Task: search 10 crystals of space group Ama2 for a formation energy of −0.2342 eV/atom within 0.0200 eV/atom, running PBEsol in VASP for one candidate at a time.

Below, mean nearest-neighbour distance for each candidate, taken from earlier calculations.

```
candidate,mean nearest-neighbour distance (Å)
Cu2AuSn,2.623
Cu2HgSiTe4,2.584
MgGa2SiAs4,2.405
Cu2HgGeTe4,2.574
MgAg2GeS4,2.321
MgZnSn2As4,2.499
Cu2HgSnTe4,2.619
Zn2GeSnAs4,2.447
Ag2HgSnS4,2.453
In2PbO4,2.080
```

Earlier results for crystals of space group Ama2 show mean nearest-neighbour distance and formation energy mostly rising together: a larger mean nearest-neighbour distance, a higher formation energy. The next candidate is chosen accordingly. Calculating In2PbO4 first yields a formation energy of −1.3384 eV/atom. This is too low, so a crystal with a larger mean nearest-neighbour distance comes next: Cu2HgGeTe4, with a mean nearest-neighbour distance of 2.574 Å. It gives −0.0404 eV/atom. Linear estimate from the last two results: a mean nearest-neighbour distance of about 2.500 Å. The closest remaining candidate is MgZnSn2As4, at 2.499 Å. It gives −0.1727 eV/atom. A straight line through the last two results puts the target at a mean nearest-neighbour distance of about 2.464 Å. Of the crystals left, Ag2HgSnS4 comes nearest (2.453 Å), and it gives −0.2345 eV/atom. This crystal meets the tolerance and ends the search.